Ga5InN6 (Cm): setting the mean nearest-neighbour distance by adjusting the share of Ga replaced by Al

The question was at which share of Ga replaced by Al the mean nearest-neighbour distance of Ga5InN6 (Cm) reaches 1.932 Å, to within 0.003 Å. I've tried to answer it with PBE calculations in VASP 6.6.1. Bear in mind that the only settings available for runs are 0, 40, 60, 80 and 100 %.

I started at 100 %, which gave 1.916 Å.

The first run used a setting at one end of the range, and its result was too low. That leaves only the settings on one side, so I tried 80 % next, which gave 1.923 Å.

Going by a straight line through the two most recent runs, the target should lie near 54 %. I used the nearest available setting, 60 %, which gave 1.933 Å.

That falls within the tolerance, so no further runs were needed.